Which of 9 crystals of two elements has a band gap of 1.1 eV, within 0.1 eV? The band gap is calculated with r2SCANh in VASP 6.6.1, one candidate at a time. The structures used here are those relaxed with r2SCAN+D3(BJ). The candidates, with their known mean atomic mass:

```
candidate         mean atomic mass (u)
WSe2 (P6_3/mmc)                 113.93
As2Te3 (Pnma)                   106.53
Sb2Se3 (R-3m)                    96.09
InSe (P-6m2)                     96.90
HfS2 (CdI2 type)                 80.87
As2Se3 (Pnma)                    77.35
As2S3 (Pnma)                     49.20
InS (P-6m2)                      73.44
InTe (R3m)                      121.21
```

The choice is guided by earlier results for crystals of two elements: where the mean atomic mass is higher, the band gap is mostly smaller.

The search starts with InSe, whose band gap comes out as 1.3 eV. Since the value is too high, the search moves to a higher mean atomic mass: WSe2 (113.93 u), giving 1.5 eV. The result for WSe2 moved away from the target, against the rule of thumb, so mean atomic mass is not all that counts. The search goes on. Since the value is too high, the search moves to a higher mean atomic mass: InTe (121.21 u), giving 1.1 eV. With the result inside the tolerance of the target, this crystal is the one sought. The search took three runs.